**Solution: choosing the biaxial strain in the (0001) plane that gives FeCl2 (P-3m1) its wanted density of states near the Fermi level**

The task is to find the biaxial strain in the (0001) plane at which FeCl2 (P-3m1) has a density of states near the Fermi level of 0.74 states/eV per atom, within 0.01 states/eV per atom. The runs use rev-vdW-DF2 in VASP 6.6.1. Only the following settings are available: -3, -2, -1 and 0 %.

Run one is made at -3 % and gives 0.71 states/eV per atom. Result of the first run: too low, at an extreme setting. That leaves the settings on one side only. Next: -2 %, which gives 0.74 states/eV per atom. The search therefore ends here, after two runs, with a result close enough to 0.74 states/eV per atom.